Target energy above the bulk in single layers that contain bromine

Goal: find, among 13 single layers that contain bromine, a crystal whose energy above the bulk is within 0.010 J/m² of 0.231 J/m². The energy above the bulk of each candidate is calculated separately with PET-OMat-S+D3(BJ) in UPET 0.3.1. For each candidate, the mean nearest-neighbour distance is known from earlier calculations:

| candidate | mean nearest-neighbour distance (Å) |
|---|---|
| NbSe2Br2 | 2.5530 |
| Cd2AsBr | 2.6499 |
| Ti4BrN4Cl3 | 2.1633 |
| SbBr3 | 2.8304 |
| Mg2SnBr6 | 2.7195 |
| Zn2PBr | 2.3700 |
| HfBrN | 2.3295 |
| TiPBr | 2.4952 |
| Sb2S2IBr | 2.6575 |
| Ti2BrN2Cl | 2.2284 |
| GaAgBr4 | 2.5962 |
| InBr3 | 2.7133 |
| Hf2BrN2Cl | 2.3452 |

Within single layers that contain bromine, earlier results link a larger mean nearest-neighbour distance to a lower energy above the bulk in most cases. Candidates are chosen with this in mind.

We start with Hf2BrN2Cl: 0.306 J/m². The result exceeds the target. Moving to a larger mean nearest-neighbour distance, we take TiPBr (2.4952 Å), which gives 0.470 J/m². The result for TiPBr moved away from the target, against the rule of thumb, so the mean nearest-neighbour distance is not all that counts. The search continues. Since the value is above the target, the next candidate has a larger mean nearest-neighbour distance: SbBr3 at 2.8304 Å, giving 0.171 J/m². Linear estimate from the last two results: a mean nearest-neighbour distance of about 2.7631 Å. Nearest remaining candidate: Mg2SnBr6 (2.7195 Å). Result: 0.187 J/m². That is too low, so a crystal with a smaller mean nearest-neighbour distance comes next: GaAgBr4, with a mean nearest-neighbour distance of 2.5962 Å. It gives 0.226 J/m². The calculation for GaAgBr4 gives 0.226 J/m², which meets the target. In total, five runs were needed.